# Setting the lattice parameter a of Hf3N4 (I-43d) through the share of Hf replaced by Pd

The task was to find, by calculation with PBEsol in the unnamed plane-wave code, the share of Hf replaced by Pd at which Hf3N4 (I-43d) has a lattice parameter a of 6.6594 Å within 0.0010 Å. Keep in mind that we can run it at 0, 4.17, 8.33 and 16.67 %, and at no other setting.

At 16.67 %, the first calculation gave 6.6868 Å. The first run was at one end of the available settings, and its result came out too high. That leaves only the settings on one side, so the next run used 8.33 %, which gives 6.6628 Å. Since the last step helped but didn't go far enough, I continued to 0 %. The result was 6.6512 Å. Going by a straight line through the last two points, the target should be reached near 5.9 %. The nearest available setting, 4.17 %, gave 6.6595 Å. That meets the target within the tolerance, so there was no need to go further. In all, the search used four runs.